### HfSiSnO6 (P2): adjusting the pressure to match a given lattice parameter a

The task: find the pressure at which HfSiSnO6 (P2) has a lattice parameter a of 5.32 Å, give or take 0.01 Å. Each trial is a PBEsol calculation run in VASP 6.6.1. Keep in mind that results can be obtained for 0, 1.5, 3 and 4.5 GPa only, so those are the settings we can check.

We start at 0 GPa. The result is 5.60 Å.

The value so far is too high. Since pressure usually shortens the lattice parameters, the next setting should be 3 GPa. It gives 5.46 Å.

Still short of the target after a step in the right direction. We try 4.5 GPa, further on, and get 5.32 Å.

That is within the tolerance of the target, so no further runs are needed.